The aim here is a longitudinal speed of sound of 4.165 km/s for Ga4In2As5P (Pm), accurate to 0.040 km/s, and the setting to vary is the share of As replaced by Sb. All runs use SevenNet-l3i5 in SevenNet 0.13.0. The calculations are limited to a fixed set of settings, namely 20, 60, 80 and 100 %, and no values in between are available.

At 100 %, the starting point, the result is 3.412 km/s. The first run used a setting at one end of the available range, and its value came out too low. Only settings on one side remain, so the next run uses 80 %. It gives 3.599 km/s. A straight line through the last two runs reaches the target at about 19 %. The nearest available setting is 20 %, and it gives 4.178 km/s. That lies within the tolerance of the target, so the search ends here.